Locating a chosen band gap among crystals that contain bismuth

We ask which of 13 crystals that contain bismuth has a band gap of 1.538 eV, within 0.200 eV. We compute the band gap for one candidate at a time with HSE06 in VASP. All structures had been relaxed with PBE before these calculations. For guidance, the known mean atomic mass of each candidate appears below.

```
candidate,structure,mean atomic mass (u)
BiVO4,Pbcn,54
Ba2AgAuBi2,P-6m2,166
CuBiBr4,Cmmm,99
LiScBi2O7,C2,53
La2BiClF2,P4mm,93
Ga4BiSb3,P-43m,107
K2CuBiI6,Fm-3m,111
NaLi2Bi3S6,C2/m,71
ScBiO3,R3c,60
SrSnBi2O6,R32,72
Cd2BiAsTe6,P31m,127
Li2NbBiO6,R3,41
GdPtBi,half-Heusler,187
```

The choice of candidates follows a trend in earlier results for crystals that contain bismuth. There, a higher mean atomic mass mostly comes with a smaller band gap. The first candidate is LiScBi2O7. Its band gap comes out as 1.927 eV. Since the value is above the target, we try ScBiO3, with a higher mean atomic mass of 60 u. This gives 4.219 eV. ScBiO3 does not follow the trend. Its result moves away from the target, so the mean atomic mass is not the sole guide. The search goes on. Since the value is above the target, we try Cd2BiAsTe6, with a higher mean atomic mass of 127 u. This gives 0.000 eV. Since the value is below the target, we try SrSnBi2O6, with a lower mean atomic mass of 72 u. This gives 1.576 eV. This lies within the tolerance, so this crystal is the one looked for.